### Selecting among crystals with the spinel structure by elastic constant C11

Which of 11 crystals with the spinel structure has an elastic constant C11 of 136.21 GPa, within 4.00 GPa? To answer this, the candidates are calculated one at a time with SevenNet-0 in SevenNet.

The table below lists the volume per atom of each candidate. These values come from earlier calculations.

```
candidate,volume per atom (Å³)
Cr2NiS4,16.2
ZnIn2O4,13.3
ZnGa2O4,10.8
Ni2CuS4,15.5
ZnAl2O4,9.8
MgAl2S4,19.1
In2FeO4,13.5
ZnAl2S4,18.4
Sc2ZnO4,12.3
La2CdS4,29.5
CaRh2O4,12.9
```

Earlier work on crystals with the spinel structure gives a rule. A larger volume per atom mostly means a lower elastic constant C11. The search follows this rule. ZnGa2O4 is the first candidate. Its elastic constant C11 is 214.73 GPa. The result is too high. The next candidate is ZnAl2S4, with a larger volume per atom of 18.4 Å³. It gives 116.09 GPa. On a straight line through the last two points, the target lies at a volume per atom of about 16.8 Å³. Cr2NiS4, with 16.2 Å³, is nearest among those left. Its result is 113.55 GPa. For Cr2NiS4, the value moved away from the target, against the rule. The volume per atom alone does not decide the result. The search continues. As the result is too low, In2FeO4 is calculated next, its volume per atom of 13.5 Å³ being smaller. It yields 162.70 GPa. A straight line through the last two results puts the target at a volume per atom of about 15.0 Å³. Of the candidates left, Ni2CuS4 comes nearest, at 15.5 Å³. It gives 138.54 GPa. The value is close enough to 136.21 GPa. This crystal is therefore the answer.